At which biaxial strain in the (001) plane does the density of Sc5InN6 (P2/m) reach 4.815 g/cm³, within 0.009 g/cm³? Calculations with PBE in the unnamed code answer this. We are restricted to the settings 0, +0.8, +1.6 and +2.4 %, since these are the only ones for which calculations can be run.

The first run, at +1.6 %, gives 4.871 g/cm³. The value so far is too high. Since stretching a crystal usually lowers its density, the next setting lies on the side that corrects this, and it is +2.4 %. It gives 4.812 g/cm³. This is close enough to the target, and no further run is needed.